Among 13 crystals that contain silicon, one with an effective electron mass within 0.03 mₑ of 0.52 mₑ is sought. Calculations are performed with r2SCAN in VASP for a single candidate at a time. Values of the minimum direct gap from earlier calculations are listed below for all candidates.

```
candidate,minimum direct gap (eV)
Na3SiH7 (P4/mbm),3.0
SiO2 (I4/mmm),6.1
ZrSiSn2O6 (Amm2),2.4
Ag2HgSiTe3O (Cm),0.8
Si3GeO8 (P-4m2),5.5
LuNbSiGeO8 (I-4m2),3.5
SiSn2N4 (spinel),2.0
Cd2SiGeAs4 (I-4),0.6
SiGe5N8 (Pm),3.0
ZrSi3O8 (Immm),3.8
SrHfSi3O9 (P-6c2),5.6
Si2Ge3Sn (Imm2),0.8
ZrSiGeO6 (P2),5.3
```

For crystals that contain silicon, earlier results indicate that the effective electron mass is mostly larger where the minimum direct gap is larger. This trend is used to choose the next candidate.

The search begins with SiO2, which gives 0.61 mₑ. This is too high, so a crystal with a smaller minimum direct gap is taken next. The choice is SrHfSi3O9, with a minimum direct gap of 5.6 eV, and it gives 0.52 mₑ. This crystal therefore meets the target of 0.52 mₑ, and the search concludes after two runs.